At which thickness of a film with (100) faces does the ionisation energy of KAg2AsO4 (I-42m) come to 5.449 eV? The answer is found by calculations with r2SCAN+D4 in the unnamed plane-wave code. A deviation of up to 0.006 eV is accepted. Only the settings 5.9, 8.8, 11.8 and 14.7 Å are available for runs.

At 11.8 Å, the first run gives 5.466 eV. The value is too high. One run is not enough to know which way to go. A second run at 5.9 Å provides this. It gives 5.559 eV. The value moved further from the target. The setting is changed in the other direction, to 14.7 Å. There the value is 5.448 eV. The result is close enough to the target. The search finishes after three runs.